We searched for the biaxial strain in the (001) plane at which SnO (Pmn2_1) had a minimum direct gap of 2.502 eV, allowing a deviation of 0.020 eV. All runs used mBEEF in VASP. The structures used here came from an earlier relaxation with r2SCAN+rVV10. We restricted ourselves to -2, -1, 0, +1 and +2 %, because no calculations could be carried out at any other setting.

We started at 0 % and got 2.373 eV.

The value was below the target, but a single run did not show the direction to move in. We tried −2 % next and got 2.120 eV.

A linear estimate from the last two runs put the target near +1.0 %. We used +1 %, the closest setting we could take, and obtained 2.497 eV.

That was close enough, and the search ended here.

Here are all of the runs from this walkthrough, listed in the order they were made.

| strain (%) | minimum direct gap (eV) |
|---|---|
| 0 | 2.373 |
| −2 | 2.120 |
| 1 | 2.497 |